**Finding a target ionisation energy among single layers that contain selenium**

Search among 16 single layers that contain selenium for an ionisation energy of 5.736 eV, tolerance 0.040 eV. Each candidate run separately with r2SCAN in GPAW. Before these runs, all structures were relaxed with PBE.

The table lists the band gap for each candidate. These values come from earlier calculations.

```
candidate,band gap (eV)
Zr2Hf2Te3Se3S2,0.3
Ga3TeSe2,2.2
Sb2Se3,0.8
Hf2TiSe2S4,0.6
MnBi2Se4,1.0
GaGeBiSe4,0.7
GeBiSbSe4,1.0
Zr2Hf2Se3S5,1.1
As2SeS2,2.3
ZrHfSe2S2,0.9
Hf3SeS5,1.4
Hf2TeSeS2,0.3
HfSeS,1.1
InGeBiSe4,0.9
ZrPtSe4,0.4
TiTeSe,0.5
```

Among single layers that contain selenium, earlier results link a larger band gap to a higher ionisation energy in most cases. The choice follows this.

1. Began with Zr2Hf2Te3Se3S2, which gives 5.330 eV.
2. Too low a result points to a larger band gap, and GeBiSbSe4, at 1.0 eV, is calculated next, yielding 5.743 eV.

Result for GeBiSbSe4 is 5.743 eV, close enough to 5.736 eV. Search ends after two runs.